Finding the biaxial strain in the (001) plane at which the maximum zone-centre phonon frequency without LO shift of Ta2OsMo (Heusler) is 143.0 cm⁻¹, within 0.5 cm⁻¹, took several SevenNet-l3i5 calculations in SevenNet, which I describe below. Bear in mind that the calculations can be set up at -1.5, 0, +1.5 and +3 % and at no other settings.

To begin with I tried 0 %, which gave 146.4 cm⁻¹.

It was too high, and without a second point I had no idea which way to go, so I ran -1.5 % as well, giving 148.8 cm⁻¹.

A linear estimate from the last two runs gives roughly +2.1 %, and since +1.5 % is the nearest available setting, I ran that and obtained 142.9 cm⁻¹.

Since this lies within the tolerance, the search was complete after three runs.